Searching crystals that contain niobium for a target density

Among 10 crystals that contain niobium, I search for a density of 4.232 g/cm³ within 0.100 g/cm³, using PBE+D3(BJ) in VASP for one candidate after another. Below, the candidates are listed with their known mean atomic mass.

| candidate | mean atomic mass (u) |
|---|---|
| NbAsO4 (Pmn2_1) | 38.6 |
| NbRe3Se4S4 (P3m1) | 91.3 |
| NbCl4 (C2/m) | 46.9 |
| NaLiNbO2 (P3m1) | 31.0 |
| NbV2ReS8 (P3m1) | 53.1 |
| TaNbMo2S8 (P-6m2) | 60.2 |
| HfNbVS6 (P3m1) | 57.2 |
| NbSn2Te3Se3 (P3m1) | 105.6 |
| NbSbH8 (Cmmm) | 22.3 |
| NbReMo2S8 (Pm) | 60.6 |

In earlier results for crystals that contain niobium, the density mostly rises with the mean atomic mass, so a higher mean atomic mass points to a higher density. I picked candidates on that basis. I start with TaNbMo2S8, whose density comes out at 5.560 g/cm³. Too high, so next comes NbAsO4 with a lower mean atomic mass of 38.6 u, giving 4.322 g/cm³. This crystal meets the target of 4.232 g/cm³, which ends the search.